We ask at which strain along [110] under uniaxial stress the volume per atom of Al2SbP (P-4m2) reaches 23.907 Å³, within 0.010 Å³, and answer this with calculations using PBEsol+D3(BJ) in GPAW 26.7.0. We restrict the runs to -1.2, 0, +1.2 and +2.4 %, and no intermediate settings are computed.

Starting at 0 %, we find 23.827 Å³. The value so far is too low. Since stretching a crystal usually gives it more volume, the search moves to +1.2 %, which gives 23.914 Å³. This meets the target of 23.907 Å³ within the tolerance, so no further runs are needed.